Selecting one of the crystals of the Cu3Au type by its phonon-limited resistivity at 300 K

The question is which of 9 crystals of the Cu3Au type has a phonon-limited resistivity at 300 K of 12.69 μΩ cm, within 0.30 μΩ cm. The phonon-limited resistivity at 300 K was calculated for one candidate at a time, with r2SCAN in the unnamed plane-wave code.

Earlier calculations provide the Fermi velocity for every candidate, as shown in the following table.

| candidate | mean Fermi velocity (×10⁵ m/s) |
|---|---|
| ZrIr3 | 5.331 |
| InPt3 | 4.152 |
| Cu3Au | 9.000 |
| TiIr3 | 4.880 |
| ZrAl3 | 7.552 |
| ScPt3 | 4.049 |
| HfAl3 | 8.499 |
| AgW3 | 6.756 |
| HfIr3 | 5.159 |

Among crystals of the Cu3Au type, a higher Fermi velocity has generally gone together with a lower phonon-limited resistivity at 300 K in earlier results. The selection here is guided accordingly. For the first candidate, ZrIr3, the phonon-limited resistivity at 300 K comes out as 9.30 μΩ cm. The value is too low. Moving to a lower Fermi velocity, the next candidate was InPt3, with 4.152 ×10⁵ m/s, and it gave 21.43 μΩ cm. Draw a straight line through the last two points. It reaches the target at a Fermi velocity of roughly 5.002 ×10⁵ m/s. TiIr3, at 4.880 ×10⁵ m/s, is the closest match left. It gives 12.83 μΩ cm. This crystal is accordingly the one that was being looked for, and no further candidates need to be examined.